To find which of 11 crystals of four elements reaches a formation energy of −2.579 eV/atom to within 0.070 eV/atom, candidates were calculated in turn using PBEsol as implemented in the unnamed plane-wave code. Values of the mean nearest-neighbour distance from earlier calculations are available for all candidates and are given in the table.

```
candidate    structure  mean nearest-neighbour distance (Å)
SrSn2PbO6       P4/mmm                                2.198
AlGa2Sb2As      C222_1                                2.532
AlInSn4N2        P-6m2                                2.584
CaTiAsBr          Pmm2                                2.677
Ni2Pt2Si3Ge         Pm                                2.327
MgTi2PbO6         Pmm2                                1.925
Y2AlGaN4           R3m                                2.233
ZnCdTeSe           R3m                                2.535
ZnBeGe2N4          I-4                                1.837
TiNbAl2Co8         R3m                                2.430
TiPbBi2O6         Pmm2                                2.065
```

The choice was guided by earlier results for crystals of four elements, in which a larger mean nearest-neighbour distance usually accompanied a higher formation energy.

1. For AlInSn4N2, the first crystal calculated, the formation energy is 0.254 eV/atom.
2. Too high a value calls for a smaller mean nearest-neighbour distance, so MgTi2PbO6, with 1.925 Å, follows and gives −2.595 eV/atom.

Its result meets the target of −2.579 eV/atom within the tolerance, which identifies it as the crystal sought.